This section determines the biaxial strain in the (010) plane at which the volume per atom of SrTiAl2O6 (Imm2) reaches 10.45 Å³, within 0.02 Å³. The answer is obtained from rigid-ion Morse calculations in LAMMPS. The available runs are restricted to the settings -3, -2, -1 and 0 %.

The first run, at -1 %, gives 10.33 Å³. It is known that stretching a crystal usually gives it more volume. With the present value too low, the appropriate next setting is 0 %, and it gives 10.45 Å³. This lies within the tolerance, and the search is complete after two runs.